Adjustment of biaxial strain in the (001) plane for a prescribed density of CsLiSnN2 (P-4m2)

At which biaxial strain in the (001) plane does the density of CsLiSnN2 (P-4m2) reach 4.98 g/cm³, within 0.01 g/cm³? This is determined by calculations with PBEsol in VASP 6.6.1. No settings other than -0.5, 0, +0.5 and +1 % were considered in the calculations.

The first run, at 0 %, gives 5.01 g/cm³.

The next run used +0.5 %, which gave 4.98 g/cm³. This setting was chosen on the side indicated by physics, since stretching a crystal usually lowers its density and the preceding value was too high. The target 4.98 g/cm³ is thereby reached within the tolerance, and no further runs were made.